We search 13 crystals of two elements for a density of 7.657 g/cm³, within 0.300 g/cm³. One candidate is calculated at a time, with PET-OMat-S in UPET 0.3.1.

Each candidate's mean atomic mass is already known. It is listed below.

| candidate | structure | mean atomic mass (u) |
|---|---|---|
| ScCd2 | I4_1/amd | 90 |
| Ga6Mo | Fm-3m | 73 |
| LiIn3 | Cu3Au type | 88 |
| In3Cu | Cu3Au type | 102 |
| NiSi | zinc blende | 43 |
| Si7C | P-4m2 | 26 |
| MgAg2 | Cmcm | 80 |
| La3Si2 | P4/mbm | 95 |
| NiH | rock salt | 30 |
| TaRh | P4/nmm | 142 |
| CdS | P6_3mc | 72 |
| In2O3 | R-3c | 56 |
| Hf2Sb | P4/nmm | 160 |

In earlier results for crystals of two elements, the mean atomic mass and the density mostly rise together. A higher mean atomic mass points to a higher density. This guides the search.

We start with CdS. It gives 4.587 g/cm³. The result is below the target. Next is La3Si2, whose mean atomic mass is higher, at 95 u. It gives 5.612 g/cm³. A linear estimate from the last two results gives a mean atomic mass of about 141 u. The closest remaining candidate is TaRh, at 142 u. The result is 14.427 g/cm³. A straight line through the last two results points to a mean atomic mass of about 106 u. So In3Cu, with 102 u, is next. This gives 7.547 g/cm³. This is the crystal the search looked for.